Here we search for the biaxial strain in the (0001) plane that gives C (P6_3/mmc) a volume per atom of 8.686 Å³, within 0.020 Å³. Each run is a calculation with optB88-vdW in VASP 6.6.1. Only the settings -1, -0.5, 0, +0.5 and +1 % can be used for the runs, so we have to pick from this list.

At 0 %, the first calculation gives 8.781 Å³. The current result is too high. We can use what we know, namely that stretching a crystal usually gives it more volume, to pick -1 % as the next setting. It gives 8.590 Å³. A linear estimate based on the last two runs points to about -0.50 %. At -0.5 %, the nearest available setting, the result is 8.685 Å³. That is close enough to the target of 8.686 Å³, so the search stops here after three runs.